This search looks for the biaxial strain in the (0001) plane that brings the mean nearest-neighbour distance of Mo2Se3S (P3m1) to 2.5011 Å within 0.0010 Å. All runs use r2SCAN+D3(BJ) in VASP 6.6.1. The available settings are -1, 0, +1 and +2 %, and runs at settings in between are not possible.

A first run at 0 % comes out at 2.4859 Å. Our value at this stage is too low, and stretching a crystal usually moves its atoms apart. The next setting is therefore +1 %, with a result of 2.4931 Å. A straight line through the last two runs reaches the target at about +2.1 %. The nearest available setting is +2 %, which gives 2.5009 Å. The search is complete after three runs, since the value meets the tolerance.